### A search of films with (11-20) faces for a given electron affinity

We seek, among 14 films with (11-20) faces, a crystal whose electron affinity is 4.5 eV to within 0.1 eV. Each candidate is calculated in turn using HSEsol in VASP. Structural relaxation was carried out separately, with PBEsol, prior to these calculations. Values of band gap for the candidates, known from earlier calculations, are given in the table.

| candidate | crystal structure | film | band gap (eV) |
|---|---|---|---|
| Al2InP3(11-20) | P3m1 | 5.9 Å | 1.2 |
| GaAlSb2(11-20) | R3m | 6.5 Å | 0.3 |
| Cd2HgTe2Se(11-20) | P3m1 | 4.5 Å | 2.4 |
| Zn2Hg2TeS3(11-20) | – | 8 Å, Te at the surface | 2.3 |
| Ba2SO(11-20) | R-3m | 6.2 Å | 2.5 |
| GeTe(11-20) | R3m | 22.9 Å | 0.7 |
| In3As2P(11-20) | P3m1 | 6.4 Å | 1.0 |
| Pb5Te4Se(11-20) | R-3m | 4.5 Å | 1.6 |
| Zn3CdO4(11-20) | P3m1 | 4.9 Å | 2.8 |
| In20As3P15N2(11-20) | – | 10 Å, N at the surface | 1.4 |
| AlGaPN(11-20) | P3m1 | 7.0 Å | 2.1 |
| AlBSbAs(11-20) | R3m | 7.7 Å | 1.2 |
| Hg2SeS(11-20) | P3m1 | 4.3 Å | 2.3 |
| AlIn2P2N(11-20) | P3m1 | 7.7 Å | 1.6 |

For films with (11-20) faces, earlier results indicate that the electron affinity is mostly smaller where the band gap is larger. The choice of candidates follows this trend. For In20As3P15N2(11-20), the first candidate, the calculation gives 4.1 eV. This is too low, so a crystal with a smaller band gap is tried next: In3As2P(11-20), whose band gap is 1.0 eV. It gives 4.5 eV. This crystal is the one sought, and the search ends.